For SrTiO3 (cubic perovskite), the biaxial strain in the (001) plane is changed until the in-plane stress is -6.7 GPa, within 0.9 GPa. All runs are done with r2SCAN in VASP 6.6.1. Only the values -2, -1, +1 and +2 % can be sampled in the calculations.

The starting point is -1 %. It gives -4.2 GPa.

The value is too high at this point. We moved to -2 %, since more stretching needs more tensile stress. The new value is -8.9 GPa. No setting meets the target. The settings -2 % and -1 % are neighbours, and the target of -6.7 GPa lies between their results. Neither result is within the tolerance. The closest is -2 %, with -8.9 GPa. A straight line between the two results reaches the target at about -1.5 %.